## Which of the crystals that contain sulfur has the wanted minimum direct gap

Among 15 crystals that contain sulfur, we look for one with a minimum direct gap of 0.99 eV ± 0.08 eV. Candidates are calculated one by one with HSEsol in VASP 6.6.1. The geometries come from a prior relaxation with PBE. Already known for every candidate is its mean atomic mass:

```json
[
  {"candidate": "Rh2S3", "structure": "R-3c", "mean atomic mass (u)": 60},
  {"candidate": "MgZnSeS", "structure": "P3m1", "mean atomic mass (u)": 50},
  {"candidate": "AlCuS2", "structure": "I-42d", "mean atomic mass (u)": 39},
  {"candidate": "Zn2SeS", "structure": "Cm", "mean atomic mass (u)": 60},
  {"candidate": "Pb6Se5S", "structure": "C2/m", "mean atomic mass (u)": 139},
  {"candidate": "NaS", "structure": "P-62m", "mean atomic mass (u)": 28},
  {"candidate": "K3Bi2PS6", "structure": "P-3m1", "mean atomic mass (u)": 63},
  {"candidate": "CuBiSCl2", "structure": "Cmcm", "mean atomic mass (u)": 75},
  {"candidate": "Ba3WS6", "structure": "Fm-3m", "mean atomic mass (u)": 79},
  {"candidate": "NaLi4Ag3S4", "structure": "P-43m", "mean atomic mass (u)": 42},
  {"candidate": "Zn2SeS", "structure": "P-4m2", "mean atomic mass (u)": 60},
  {"candidate": "Mg6Te2SeS3", "structure": "P31m", "mean atomic mass (u)": 48},
  {"candidate": "SrScCuS3", "structure": "Cmcm", "mean atomic mass (u)": 49},
  {"candidate": "Cd6Te2SeS3", "structure": "P31m", "mean atomic mass (u)": 92},
  {"candidate": "Ba4Cu2S3O3", "structure": "Cm", "mean atomic mass (u)": 68}
]
```

Since earlier results for crystals that contain sulfur mostly pair a higher mean atomic mass with a smaller minimum direct gap, the search is guided by the mean atomic mass.

First candidate: MgZnSeS, with 2.85 eV.

Too high, so next a crystal with a higher mean atomic mass: Cd6Te2SeS3, at 92 u. It gives 1.04 eV.

With this result the target 0.99 eV is met, and this crystal is the answer.